### Screening point defects in crystals that contain titanium for a chosen value of the defect formation energy

Which of 11 point defects in crystals that contain titanium has a defect formation energy of 2.14 eV, to within 0.30 eV? We calculate the defect formation energy with PBE in VASP 6.6.1, one candidate at a time. The outward shift of the neighbours of each candidate is known from earlier calculations and is listed below.

| candidate | crystal structure | defect | mean outward shift of neighbours (Å) |
|---|---|---|---|
| TiMoSi2 | Pmn2_1 | Mo-on-Ti antisite, cell of 32 atoms | −0.011 |
| ZrHfTi2Se8 | Pm | Ti vacancy (site 1 of 2), cell of 23 atoms | −0.121 |
| Hf3Ti2NbN6 | Amm2 | Hf vacancy (site 1 of 3), cell of 23 atoms | 0.079 |
| Ti3Al2MoN2 | P3m1 | N vacancy (next to 3 Mo and 3 Ti), cell of 31 atoms | −0.033 |
| Ba2TiO4 | I4/mmm | Ba vacancy, cell of 34 atoms | 0.104 |
| TiNiSn | half-Heusler | Sn-on-Ti antisite, cell of 24 atoms | 0.034 |
| Hf2TiSiO8 | Cmm2 | O vacancy (site 3 of 4), cell of 23 atoms | 0.058 |
| Zr3Ti2C5 | C2/m | Zr vacancy (site 1 of 2), cell of 29 atoms | 0.078 |
| BaTiO3 | R3m | Ba vacancy, cell of 34 atoms | 0.038 |
| TiGeO4 | Cmmm | Ge vacancy, cell of 23 atoms | 0.209 |
| HfTiO4 | P2_1 | O vacancy (site 4 of 4), cell of 23 atoms | 0.097 |

In earlier results for point defects in crystals that contain titanium, candidates with a larger outward shift of the neighbours have mostly had a higher defect formation energy, which points the search in a useful direction.

1. For the first candidate, the Ge vacancy in TiGeO4, the calculation gives 10.12 eV.
2. That is too high, so next we take a crystal with a smaller outward shift of the neighbours: the Mo-on-Ti antisite in TiMoSi2, whose outward shift of the neighbours is −0.011 Å. It gives 0.97 eV.
3. The linear estimate from the last two results places the target near an outward shift of the neighbours of 0.017 Å. The closest remaining candidate is the Sn-on-Ti antisite in TiNiSn, at 0.034 Å, which yields 1.95 eV.

The search is therefore over: this crystal meets the requirement.